Which of 11 crystals that contain silicon has a minimum direct gap of 0.804 eV, within 0.070 eV? The minimum direct gap is calculated for one candidate at a time with rSCAN in GPAW. The mean atomic mass of each candidate is already known and is listed below.

| candidate | structure | mean atomic mass (u) |
|---|---|---|
| SiGe5 | P3m1 | 65 |
| Si3Sn | P-4m2 | 51 |
| SiSnC2 | P3m1 | 43 |
| Si3C5 | P-43m | 18 |
| SiGe | Pmma | 50 |
| SiGe | Imm2 | 50 |
| Cd4SiSnO8 | F-43m | 52 |
| SiC | zinc blende | 20 |
| TiPtSi | half-Heusler | 90 |
| Si3Ge5 | P-43m | 56 |
| Si5Ge | P3m1 | 36 |

For crystals that contain silicon, earlier results suggest that the mean atomic mass and the minimum direct gap mostly move in opposite directions. Candidates with a higher mean atomic mass are therefore expected to have a smaller minimum direct gap.

1. The first candidate is Si5Ge, with a minimum direct gap of 1.732 eV.
2. The value is too high, so the search turns to a higher mean atomic mass: Si3Sn, at 51 u, gives 0.685 eV.
3. Because the last result falls short of the target, SiGe (Pmma) is taken next for its lower mean atomic mass of 50 u. Its result is 0.805 eV.

This crystal is the one that was looked for, so the search ends here.